Adjusting share of K replaced by Rb to reach a target lattice parameter c in K3Cr2AgO8 (P-3m1)

This entry records a search for the share of K replaced by Rb at which K3Cr2AgO8 (P-3m1) has a lattice parameter c of 7.6366 Å, to within 0.0100 Å. All runs use vdW-DF-cx in SIESTA 5.4.2. It should be recorded that runs were possible at 0, 33.3, 66.7 and 100 % and at no other settings.

The series began at 66.7 %, with a result of 7.7404 Å. The value exceeds the target, and one run alone does not indicate the direction. A second run at 0 % gave 7.5673 Å. The last two results, joined by a straight line, indicate roughly 27 %. At 33.3 %, the closest setting, the result was 7.6434 Å. The result agrees with the target of 7.6366 Å within the tolerance, so no further runs are needed. The search took three runs.